Among 13 crystals of space group Amm2, which one has a Young's modulus of 207 GPa? The tolerance is 4 GPa. Candidates are calculated one after another with PBE in VASP.

For each candidate, the mean nearest-neighbour distance is already available from earlier calculations. These values are collected in the following table.

| candidate | mean nearest-neighbour distance (Å) |
|---|---|
| Al3GaSbAs2P | 2.4647 |
| CdHg3SeS3 | 2.5993 |
| Ba2TiPbO6 | 2.1384 |
| K4Ag2AsP | 2.9455 |
| MgZn3TeS3 | 2.4052 |
| ScNbSn2O6 | 2.0000 |
| ZnBe3O4 | 1.6692 |
| NbInPb2O6 | 2.0492 |
| MgCd2HgS4 | 2.5238 |
| In4SbP3 | 2.6174 |
| MgCd2HgTe4 | 2.8467 |
| MgCd2HgSe4 | 2.6483 |
| Li8SiGeO8 | 1.8232 |

Earlier results for crystals of space group Amm2 show that those with a larger mean nearest-neighbour distance mostly have a lower Young's modulus. This trend guides the choice of candidates. The search begins with Ba2TiPbO6, which gives a Young's modulus of 141 GPa. This is too low. A crystal with a smaller mean nearest-neighbour distance is next: Li8SiGeO8, with 1.8232 Å. It gives 131 GPa. The result for Li8SiGeO8 moved away from the target, against the rule of thumb. So mean nearest-neighbour distance is not all that counts. As the value is too low, the search moved to a smaller mean nearest-neighbour distance, taking ZnBe3O4 (1.6692 Å). The outcome was 206 GPa. This crystal meets the requirement. The search ends after three runs.